Tuning the mean nearest-neighbour distance of Mg3Mn4O7 (Immm) by biaxial strain in the (100) plane

For Mg3Mn4O7 (Immm), we look for the biaxial strain in the (100) plane that gives a mean nearest-neighbour distance of 2.15 Å within 0.01 Å, using rigid-ion Morse calculations in LAMMPS 22 Jul 2025. Runs are possible only at -3.6, -2.4, -1.2 and 0 %, and the search therefore stays within this set.

We start at 0 % and obtain 2.17 Å. So far the value is too high. We know that stretching a crystal usually moves its atoms apart. The next run therefore uses -1.2 % and returns 2.15 Å. With this result inside the tolerance around the target of 2.15 Å, the search concludes after two runs.